## The pressure at which AlBP2 (P-4m2) reaches the wanted lattice parameter c

In this part we want to find the pressure at which the lattice parameter c of AlBP2 (P-4m2) reaches 5.15 Å, within 0.01 Å. To answer this we ran calculations with PBE+D3(BJ) in VASP 6.6.1. The calculations could be done at 0, 5, 10, 15 and 20 GPa only.

At 20 GPa, the result is 5.04 Å.

Since pressure usually shortens the lattice parameters and our value was too low, it made sense to try 10 GPa next. That run gave 5.11 Å.

A straight line through the last two runs reaches the target at about 4.3 GPa. The nearest setting we can use is 5 GPa, and it gives 5.15 Å.

The result at 5 GPa, 5.15 Å, is within the tolerance, so 5 GPa is our answer. The search took three runs.